The band gap of films that contain zinc and the search for a target value

This part of the report searches 12 films that contain zinc for one with a band gap of 0.67 eV, within 0.08 eV, and the band gap of each candidate is calculated in turn with PBEsol in the unnamed code. For each of the candidates, the mean nearest-neighbour distance had already been calculated previously, and the values are listed below.

```
candidate           crystal structure                     film  mean nearest-neighbour distance (Å)
Zn5TeSe4(100)                   I-4m2                    4.1 Å                                2.384
MgZnCd2S4(11-20)                 P3m1                   10.0 Å                                2.389
ZnHgSe2(100)                   Pna2_1                   14.3 Å                                2.460
BaMgZnGe2(100)                      –   9 Å, Zn at the surface                                2.758
ZnPdRuPb(110)                    P4mm                    9.1 Å                                2.633
ZnBeGeSnP4(100)                   I-4                    8.1 Å                                2.277
Mn5Zn2Al3Co10(110)                  –  10 Å, Zn at the surface                                2.389
ZnSn2Bi3(001)                       –  10 Å, Zn at the surface                                2.996
Zn2SeS(010)                        Cm                    5.8 Å                                2.304
MgZn2N2(11-20)                  P-3m1                    9.9 Å                                1.929
ZnHgTeSe(11-20)                  P3m1                    8.5 Å                                2.524
HfZnBi(110)                    P4/mmm                    6.8 Å                                2.758
```

Among films that contain zinc, previous results suggest that when the mean nearest-neighbour distance is larger, the band gap is mostly smaller, so this relation was used to select candidates. The first candidate is BaMgZnGe2(100), whose band gap comes out as 0.00 eV. This is too low, so the next candidate should have a smaller mean nearest-neighbour distance: ZnHgSe2(100), with a mean nearest-neighbour distance of 2.460 Å, which gives 0.69 eV. This meets the target of 0.67 eV within the tolerance, so the search ends with this crystal after two runs.